We go through 13 crystals that contain calcium one at a time, computing the maximum zone-centre phonon frequency without LO shift with r2SCAN in the unnamed plane-wave code, until one lands within 30 cm⁻¹ of 460 cm⁻¹.

Earlier calculations give the mean nearest-neighbour distance for each candidate, listed in the table below.

```
candidate	structure	mean nearest-neighbour distance (Å)
SrCaSi	Pnma	3.1127
CaZnSi2O6	C2/c	1.7303
CaMoO4	I4_1/a	1.8876
CaAg2O2	I4_1/amd	2.1278
SrCaO4	I422	1.8444
CaZnGeSe3	P-6	2.6560
CaPbO3	R-3	2.1829
CaZr2SnO6	P4/mmm	2.2253
BaCaZr2O6	Amm2	2.1571
Ca2SeS	P-6m2	2.8316
CaTe	rock salt	3.1903
CaPd2P2	I4/mmm	2.4791
CaZrF6	Fm-3m	2.0443
```

Among crystals that contain calcium, a larger mean nearest-neighbour distance mostly goes with a lower maximum zone-centre phonon frequency without LO shift, according to earlier results. The search uses this to pick candidates.

We begin the search at SrCaSi, which yields 245 cm⁻¹.

We need a higher value and turn to Ca2SeS, with a smaller mean nearest-neighbour distance of 2.8316 Å. It returns 231 cm⁻¹.

This does not fit the rule of thumb: Ca2SeS lands further from the target. Other things besides the mean nearest-neighbour distance matter, so we keep searching. We need a higher value and turn to CaPd2P2, with a smaller mean nearest-neighbour distance of 2.4791 Å. It returns 455 cm⁻¹.

This is the crystal we want, and the search ends.